The aim here is to find the pressure at which the mean nearest-neighbour distance of W3MoO12 (P4/mmm) equals 1.902 Å to within 0.001 Å. The calculations use PET-OMat-S as implemented in UPET. Calculations are available only at 0, 3, 6 and 9 GPa.

At 3 GPa, the starting point, the value is 1.911 Å. So far the value is too high. It is known that pressure usually brings the atoms closer together. The next run accordingly used 6 GPa and obtained 1.903 Å. The value falls within the tolerance, which ends the search after two runs.